### Finding the pressure that gives MgCu2F12 (P-4m2) a chosen band gap

This entry seeks the pressure at which MgCu2F12 (P-4m2) has a band gap of 0.473 eV. A deviation of 0.005 eV is accepted. The runs use r2SCAN+rVV10 in VASP. Before these calculations, all structures were relaxed with r2SCAN+D3(BJ). The permitted settings are 0, 0.5, 1 and 2 GPa. Runs at other settings are not possible.

A first calculation at 1 GPa yields 0.415 eV. The target is higher. With one run only, the way to go is unclear. The next run is at 0.5 GPa. It gives 0.449 eV. A straight line through the two latest points reaches the target at roughly 0.15 GPa. The setting 0 GPa comes closest. The run there gives 0.473 eV. This value counts as a match for the target of 0.473 eV. The search ends here.